Which of 12 films that contain iron reaches a net spin moment per atom of 0.68 μB, within 0.08 μB? Candidates are calculated one after another with PBE in VASP.

For each candidate, the density of states near the Fermi level is available from earlier calculations. The values are as follows.

```
candidate      crystal structure                     film  DOS within 0.2 eV of the Fermi level (states/eV per atom)
FeB(001)                       –    7 Å, B at the surface                                                       0.82
LiFeAs(100)               P4/nmm                    5.7 Å                                                       0.62
Fe4Ni(100)                  C2/m                    5.8 Å                                                       1.26
FeRu(110)              CsCl type                    8.4 Å                                                       1.53
FeCoB2(010)                 Amm2                    8.6 Å                                                       0.81
YFe2B2(100)               I4/mmm                    7.2 Å                                                       0.61
FeNiB2(010)                 Amm2                    7.3 Å                                                       0.56
Fe2Sb3As(010)                  –  13 Å, As at the surface                                                       0.63
Fe2Ni(110)                I4/mmm                    3.5 Å                                                       1.13
Fe6CoPd(010)                   –   8 Å, Pd at the surface                                                       0.93
Fe2Co2Ni(001)               C2/m                   10.9 Å                                                       1.11
NdFeSi(100)               P4/nmm                    4.1 Å                                                       2.80
```

In earlier results for films that contain iron, the density of states near the Fermi level and the net spin moment per atom mostly rise together. A candidate with a higher density of states near the Fermi level is therefore expected to have a larger net spin moment per atom.

First run: FeRu(110), giving 1.47 μB. The value is too high. Fe6CoPd(010), whose density of states near the Fermi level is lower at 0.93 states/eV per atom, gives 2.24 μB. Fe6CoPd(010) shifted the value the wrong way. Density of states near the Fermi level does not account for everything here. FeNiB2(010) follows, chosen for its lower density of states near the Fermi level of 0.56 states/eV per atom. Result: 0.34 μB. Estimating linearly, the target corresponds to a density of states near the Fermi level of about 0.63 states/eV per atom. Fe2Sb3As(010), at 0.63 states/eV per atom, is run next and gives 0.32 μB. Fe2Sb3As(010) does not follow the rule of thumb. Its result moved away from the target, so density of states near the Fermi level alone does not decide. To raise the value, FeB(001) (density of states near the Fermi level 0.82 states/eV per atom, so higher) is tried: 0.72 μB. This is close enough to 0.68 μB. The crystal sought has been found after five runs.